Sought: the pressure that brings the density of Mg3Zn2O5 (R-3m) to 5.048 g/cm³, within 0.010 g/cm³. Each run uses LDA in CP2K. Runs are restricted to 0, 2, 4 and 8 GPa, and the search is confined to these settings.

The search begins at 2 GPa, with a result of 5.100 g/cm³.

It is known that pressure raises the density. Because the current value is too high, the next run used 0 GPa and obtained 5.045 g/cm³.

That result is within the tolerance, and the search stops after two runs.

Interpolating between the runs places exactly 5.048 g/cm³ near 0.11 GPa.